The task is to find, among 13 films with (001) faces that contain cobalt, one with a surface energy of 2.425 J/m², within 0.070 J/m². Candidates are calculated one by one with PBEsol in the unnamed plane-wave code. The mean nearest-neighbour distance of every candidate has been calculated before. These values appear in the table.

```
candidate      crystal structure    film  mean nearest-neighbour distance (Å)
CoRu(001)                   Cmcm   9.8 Å                                2.389
Co4Ru(001)                  C2/m  15.8 Å                                2.425
FeCo2(001)                  Cmcm   6.1 Å                                2.420
Al2CoNi(001)                P2_1  13.7 Å                                2.367
CoNiSi2(001)                P2_1  13.3 Å                                2.295
CoNiSiGe(001)             P2_1/m   5.9 Å                                2.256
CoCu3(001)                  C2/c   7.0 Å                                2.404
CoRh(001)                   C2/m   3.9 Å                                2.453
CoS2(001)                   Pa-3   5.4 Å                                2.176
FeCo(001)                   Imma   7.9 Å                                2.378
FeCo4Ni4(001)             I4/mmm   5.2 Å                                2.423
AlCo2Cu(001)                C2/c   6.2 Å                                2.412
Co3Se4(001)                 C2/m  15.8 Å                                2.297
```

Among films with (001) faces that contain cobalt, those with a larger mean nearest-neighbour distance mostly have a higher surface energy. We use this trend to choose the next candidate.

The search begins with CoNiSiGe(001). The result is 1.905 J/m². Since the result is too low, the next choice is Co3Se4(001), with a larger mean nearest-neighbour distance of 2.297 Å. The calculation gives 1.282 J/m². Co3Se4(001) does not follow the rule of thumb. Its result lies further from the target. The mean nearest-neighbour distance is clearly not the only factor, and the search goes on. Since the result is too low, the next choice is FeCo2(001), with a larger mean nearest-neighbour distance of 2.420 Å. The calculation gives 2.440 J/m². Its result meets the target of 2.425 J/m². This crystal is the answer.